**Target strain normal to the plane of AlIn3N4 (Pm): scan over biaxial strain in the (001) plane**

The task was to find the biaxial strain in the (001) plane at which the strain normal to the plane of AlIn3N4 (Pm) reached -1.24 %, within 0.30 %. This was answered with calculations using PBEsol in VASP 6.6.1. Runs could be carried out only at -3, -1.5, +1.5 and +3 %.

The search began with a run at -3 % and a result of 2.64 %.

The value at that point was too high. Since a crystal that is stretched in a plane usually gets thinner across it, the next run used -1.5 %, which gave 1.29 %.

The last two runs, joined by a straight line, pointed to about +1.3 %. The next run was therefore made at +1.5 %, the nearest available setting, and gave -1.22 %.

The value fell within the tolerance around the target of -1.24 %, which ended the search.